The task is to find, among 14 crystals of space group R3, one with a Young's modulus of 232.16 GPa ± 7.00 GPa. The candidates are calculated one after another with MACE-MPA-0 in MACE.

For each candidate, the table lists the mean nearest-neighbour distance obtained in earlier calculations.

```
candidate   mean nearest-neighbour distance (Å)
ScAlGaInS6                                 2.46
Li2BiPO6                                   1.85
PdPt3Bi7Sb                                 2.79
RbLiBi2O6                                  2.19
Sc2GaInS6                                  2.50
AlGaIn2Se6                                 2.59
GaIn6P7                                    2.52
MgZr2ZnO6                                  2.05
ScAl2GaS6                                  2.41
VCr3Si4                                    2.35
MgTiZnSnO6                                 1.97
Si3Ge3N8                                   1.78
La2ScInO6                                  2.18
MgHfAl2O6                                  1.92
```

For crystals of space group R3, earlier results suggest that a larger mean nearest-neighbour distance usually comes with a lower Young's modulus, so the choice follows that trend.

For RbLiBi2O6, chosen first, the result is 94.94 GPa. The value is too low. Moving to a smaller mean nearest-neighbour distance, we calculate Si3Ge3N8, whose mean nearest-neighbour distance is 1.78 Å, and obtain 299.66 GPa. Linear estimate from the last two results: the target should lie at a mean nearest-neighbour distance near 1.92 Å. The closest remaining candidate is MgHfAl2O6, with 1.92 Å. Its result is 235.61 GPa. The search ends here after three runs: this crystal meets the target.